I wanted to know at which strain along [0001] under uniaxial stress the density of B2SbP (R3m) reaches 4.91 g/cm³, within 0.01 g/cm³. I answered this with calculations using r2SCAN+D4 in VASP. Only the settings -3, -1.5, 0, +1.5 and +3 % are open to calculation here.

My first run was at +1.5 %, and the result is 4.87 g/cm³. The current value is too low. From physics, stretching a crystal usually lowers its density. The next setting is therefore 0 %, and there the value is 4.93 g/cm³. Between the adjacent settings 0 % and +1.5 %, the results bracket 4.91 g/cm³, but both miss it by more than the tolerance. The closest is 0 %, which gives 4.93 g/cm³. Interpolating linearly, I would expect 4.91 g/cm³ at about +0.5 %.